**Screening of iridium-doped crystals for a specified substitution energy**

Among 15 iridium-doped crystals, the crystal with a substitution energy of 7.5 eV, within 0.3 eV, was searched for by calculating candidates individually with PBEsol in the unnamed code.

The table below gives the distance to the site's neighbours of every candidate as known from previous calculations.

```
candidate   crystal structure                      defect  mean distance to neighbours (Å)
In2S3                    R-3c  Ir-doped, cell of 30 atoms                           2.3807
TaCo2             cubic Laves  Ir-doped, cell of 24 atoms                           2.4302
NbCu3S4                 P-43m  Ir-doped, cell of 32 atoms                           2.2484
La2MgCoO6                 R-3  Ir-doped, cell of 40 atoms                           1.9439
AlN                  wurtzite  Ir-doped, cell of 48 atoms                           2.0738
AlCo2Si2                P-3m1  Ir-doped, cell of 45 atoms                           2.5327
Cu2ZnSnSe4                I-4  Ir-doped, cell of 40 atoms                           2.3821
InGaZnO4                  R3m  Ir-doped, cell of 49 atoms                           2.0592
ZrPtSi2                Pmn2_1  Ir-doped, cell of 32 atoms                           2.5216
Ru                        hcp  Ir-doped, cell of 36 atoms                           2.6701
TiCo3              Cu3Au type  Ir-doped, cell of 32 atoms                           2.5488
LiNbO3                    R3c  Ir-doped, cell of 40 atoms                           1.9555
AgPt3              Cu3Au type  Ir-doped, cell of 32 atoms                           2.7670
FeAs2                    Pnnm  Ir-doped, cell of 24 atoms                           2.4481
AlPt                    P2_13  Ir-doped, cell of 32 atoms                           2.5788
```

In previous work on iridium-doped crystals, crystals with a larger distance to the site's neighbours were found for the most part to have a lower substitution energy. This observation informed the order in which candidates were examined.

The search started with Ir-doped AgPt3, yielding 0.7 eV. The result lies below the target. The next candidate, Ir-doped AlN, has a smaller distance to the site's neighbours (2.0738 Å) and gave 7.5 eV. The search therefore converged on Ir-doped AlN, which gave 7.5 eV, after two runs.